The task is to identify which of 13 crystals of space group Cmmm that contain iridium has a maximum zone-centre phonon frequency without LO shift within 20.00 cm⁻¹ of 407.80 cm⁻¹, calculating the maximum zone-centre phonon frequency without LO shift with SevenNet-l3i5 in SevenNet 0.13.0 for one candidate at a time. Values of volume per atom from earlier calculations are available for all candidates and are shown in the following table.

```
candidate	volume per atom (Å³)
Ir3RuO8	10.954
TiIrO4	10.879
AlCu2Ir	13.396
IrSnO4	11.899
Al8CoRh2IrRu4	13.500
IrWO4	11.636
MnAl4NiIr2	13.357
Co3IrSi8	13.415
AgIr	16.345
NiIr	12.877
Al8Ni5Cu2Ir	12.573
Al2CuIr	16.351
TaIrO4	11.459
```

Within crystals of space group Cmmm that contain iridium, earlier results link a larger volume per atom to a lower maximum zone-centre phonon frequency without LO shift in most cases. Candidates are chosen with this in mind.

We start with IrWO4: 735.70 cm⁻¹. Since the value is above the target, the next candidate has a larger volume per atom: Al8CoRh2IrRu4 at 13.500 Å³, giving 413.78 cm⁻¹. This crystal fits the requirement within the tolerance, which completes the search after two runs.